The question here is at which biaxial strain in the (100) plane the volume per atom of PbZrO3 (P4mm) comes within 0.04 Å³ of 15.85 Å³. I answered it with PBE calculations in CP2K 2026.2. My runs can be set up at 0, +1.2, +2.4 and +3.6 % and nowhere else.

The first run, at 0 %, gives 15.11 Å³. The current value is too low. From physics, stretching a crystal usually gives it more volume. The next setting is therefore +2.4 %, and there the value is 15.60 Å³.

Taking the last two runs and joining them by a straight line gives about +3.6 % for the target. Running +3.6 %, the closest available, gives 15.84 Å³. That result lies close enough to the target of 15.85 Å³, and the search stops after three runs.